## GaB2PN2 (P3m1): setting the volume per atom by pressure

The question is which pressure brings the volume per atom of GaB2PN2 (P3m1) to 9.332 Å³, within 0.030 Å³. Calculations with PBEsol in VASP answer it. Runs are possible only at 0, 4, 8, 12 and 16 GPa.

First setting: 0 GPa. Result: 9.677 Å³. The value so far is too high. It is known that pressure lowers the volume per atom. This points to 4 GPa. The run there gave 9.499 Å³. A straight line through the last two runs reaches the target near 7.8 GPa. The nearest available setting is 8 GPa. It gives 9.336 Å³. This is within the tolerance. The search ends.